This study identifies, by calculation, the biaxial strain in the (0001) plane required for the minimum direct gap of WMoSe4 (P-6m2) to equal 1.533 eV within 0.020 eV. All runs use GLLB-SC as implemented in GPAW 26.7.0. The geometries used here were obtained from earlier relaxations with PBE+D3(BJ). Runs are available exclusively at -1, 0, +1 and +2 %, and no intermediate settings were examined.

An initial run at 0 % yields 1.646 eV. As the result lies above the target and the direction of change is not yet known, a second calculation is carried out at -1 %. It gives 1.774 eV. A linear estimate based on the last two runs places the target near +0.9 %. The closest setting available is +1 %, which yields 1.528 eV. This value meets the target within the tolerance, and no further calculations are required.